At which pressure does the lattice parameter c of ZrWMo2N4 (P2/m) come to 5.766 Å, within 0.001 Å? This was determined from MACE-MPA-0 calculations in MACE. It should be kept in mind that calculations are possible at 0, 1.5, 3 and 4.5 GPa and at no other settings.

The initial run was done at 0 GPa and yields 5.772 Å. The value so far is too high. Since pressure usually shortens the lattice parameters, the next run uses 1.5 GPa, which gives 5.766 Å. The target is reached at 1.5 GPa, where 5.766 Å is obtained. This took two runs.